Finding the strain along [010] under uniaxial stress that gives Lu2ScAlO6 (C2/m) a target maximum zone-centre phonon frequency without LO shift

Target: a maximum zone-centre phonon frequency without LO shift of 725.50 cm⁻¹ for Lu2ScAlO6 (C2/m), give or take 3.00 cm⁻¹. The setting to find is the strain along [010] under uniaxial stress. Calculations are done with r2SCAN in the unnamed plane-wave code. The available settings are -3, -1.5, 0, +1.5 and +3 %. There are no runs at any other setting.

At 0 %, the result is 738.47 cm⁻¹. Too high, and one run alone gives no direction. At -3 % the result is 768.95 cm⁻¹. A linear estimate from the last two runs gives about +1.3 %. The closest available setting is +1.5 %, and it gives 723.82 cm⁻¹. That is close enough to 725.50 cm⁻¹, within the tolerance, so the search ends after three runs.